This memo reports a search for the strain along [001] under uniaxial stress at which VAlRe2 (F-43m) has a volume per atom of 13.95 Å³, to within 0.01 Å³. All runs use PBEsol in VASP. Runs are available only at -1.5, 0, +1.5 and +3 %.

Starting at 0 % yields 13.98 Å³.

Current result: too high. It is known that stretching a crystal usually gives it more volume. That points to -1.5 %, which gives 13.95 Å³. Since this is within tolerance, the search ends after two runs.